Among 16 crystals of three elements, we seek one with a maximum zone-centre phonon frequency without LO shift of 364.05 cm⁻¹ within 20.00 cm⁻¹. The maximum zone-centre phonon frequency without LO shift is calculated for one candidate at a time with PET-OMat-S in UPET. For each candidate, the volume per atom has been determined in earlier calculations. These values are collected below.

<table>
<tr><th>candidate</th><th>structure</th><th>volume per atom (Å³)</th></tr>
<tr><td>Sc2CS</td><td>P3m1</td><td>20.1</td></tr>
<tr><td>Ta3Co7W3</td><td>R3m</td><td>13.2</td></tr>
<tr><td>Zr2SiN4</td><td>Imma</td><td>12.0</td></tr>
<tr><td>CdCu3O4</td><td>Pm-3m</td><td>10.8</td></tr>
<tr><td>YRu3Sn2</td><td>P6/mmm</td><td>19.7</td></tr>
<tr><td>CaCuAs</td><td>P6_3/mmc</td><td>20.2</td></tr>
<tr><td>Ni3RuSn4</td><td>R3</td><td>16.7</td></tr>
<tr><td>Sc3Ga5N8</td><td>P3m1</td><td>12.9</td></tr>
<tr><td>Cd5Te4Se</td><td>R3m</td><td>35.0</td></tr>
<tr><td>CdCuS2</td><td>P-4m2</td><td>21.6</td></tr>
<tr><td>Ge3Se2S</td><td>I4/mmm</td><td>21.9</td></tr>
<tr><td>MnZnF4</td><td>I4_1/a</td><td>12.2</td></tr>
<tr><td>CdSnAs2</td><td>I-42d</td><td>29.6</td></tr>
<tr><td>CdNiBi8</td><td>C222</td><td>30.1</td></tr>
<tr><td>Sc3Ga2N5</td><td>C2/m</td><td>10.9</td></tr>
<tr><td>Co3RuSi8</td><td>Pmmm</td><td>13.6</td></tr>
</table>

For crystals of three elements, prior data suggest that the volume per atom and the maximum zone-centre phonon frequency without LO shift move in opposite directions: a larger volume per atom mostly coincides with a lower maximum zone-centre phonon frequency without LO shift. This relation is used to guide the search.

For the first candidate, CdSnAs2, the calculation yields 210.59 cm⁻¹. The result being too low, the search proceeds to Ge3Se2S, whose volume per atom of 21.9 Å³ is smaller. It returns 164.89 cm⁻¹. Contrary to the rule of thumb, Ge3Se2S moved the result away from the target. Evidently the volume per atom does not account for everything, and the search goes on. With the result too low, Ta3Co7W3 is selected for its smaller volume per atom (13.2 Å³). Its calculated value is 352.24 cm⁻¹. This identifies the crystal sought, and no further candidates need to be examined.